Search over pressure for a wanted band gap of RbLiTa2O6 (R32)

The pressure at which the band gap of RbLiTa2O6 (R32) reaches 2.542 eV, within 0.010 eV, was determined by calculations with PBEsol in VASP 6.6.1. Calculations are restricted to the settings 0, 5, 10 and 20 GPa, and no others can be run.

The first run, at 0 GPa, gave 2.298 eV.
Since the first run already used an extreme setting and its value came out too low, the search could only continue in one direction. The next run was made at 5 GPa, which gave 2.419 eV.
From a straight line through the last two runs, the target is expected at about 10.1 GPa. The closest available setting is 10 GPa, and it gave 2.484 eV.
Going further in the same direction, a run at 20 GPa was made, giving 2.542 eV.
This lies within the tolerance, and the search was stopped after four runs.